Let us find the pressure at which AlP (zinc blende) reaches a band gap of 1.55 eV, to within 0.02 eV. We try settings one at a time, calculating each with the unnamed code at the PBE level. For this exercise, a calculation can be done at -2, -1, 0, 0.9, 2.1, 4.5, 9, 15, 22.5 and 30 GPa, but not in between or beyond these values.

Run one is at 0 GPa and yields 1.63 eV.

Too high so far. To see which way the value moves, we make a second run at 15 GPa, which gives 1.34 eV.

A straight line through the last two runs reaches the target at about 4.14 GPa. The nearest available setting is 4.5 GPa, and it gives 1.54 eV.

The result falls within the tolerance, so the search is finished after three runs.